### Target change in volume per atom: a search through silicon-doped crystals that contain nitrogen

The question was which of 10 silicon-doped crystals that contain nitrogen came to a change in volume per atom of 5.0 %, within 0.2 %. Candidates were calculated one after the other with PBE in VASP 6.6.1. The table below records the distance to the site's neighbours of the candidates, taken from earlier calculations.

<table>
<tr><th>candidate</th><th>crystal structure</th><th>defect</th><th>mean distance to neighbours (Å)</th></tr>
<tr><td>GaAlN2</td><td>P-4m2</td><td>Si-doped, cell of 32 atoms</td><td>2.276</td></tr>
<tr><td>BN</td><td>zinc blende</td><td>Si-doped, cell of 54 atoms</td><td>1.700</td></tr>
<tr><td>Al3Ga3PN5</td><td>P3m1</td><td>Si-doped, cell of 36 atoms</td><td>1.799</td></tr>
<tr><td>AlN</td><td>wurtzite</td><td>Si-doped, cell of 36 atoms</td><td>2.272</td></tr>
<tr><td>Ta2Nb3CN4</td><td>P3m1</td><td>Si-doped, cell of 40 atoms</td><td>2.378</td></tr>
<tr><td>ScAlN2</td><td>R-3m</td><td>Si-doped, cell of 28 atoms</td><td>2.003</td></tr>
<tr><td>GaInN2</td><td>P-4m2</td><td>Si-doped, −2% biaxial strain in the (001) plane, cell of 32 atoms</td><td>1.797</td></tr>
<tr><td>Al3GaPN3</td><td>P3m1</td><td>Si-doped, cell of 32 atoms</td><td>1.838</td></tr>
<tr><td>ScAlIn2N4</td><td>P-42m</td><td>Si-doped, cell of 32 atoms</td><td>1.799</td></tr>
<tr><td>GaInAsN</td><td>P3m1</td><td>Si-doped, cell of 36 atoms</td><td>1.778</td></tr>
</table>

For silicon-doped crystals that contain nitrogen, earlier results showed distance to the site's neighbours and change in volume per atom rising together: where the distance to the site's neighbours was larger, the change in volume per atom was mostly larger as well. The candidates were chosen accordingly.

The first crystal calculated was Si-doped GaAlN2, with a result of 5.3 %. Since the value was too high, the next candidate needed a smaller distance to the site's neighbours. Si-doped ScAlN2, at 2.003 Å, was run and gave −1.3 %. Linear estimate from the last two results: target at a distance to the site's neighbours of about 2.264 Å. Closest remaining candidate was Si-doped AlN (2.272 Å). Result: 4.9 %. Its result lay within the tolerance, so this was the crystal looked for. The search ended after three runs.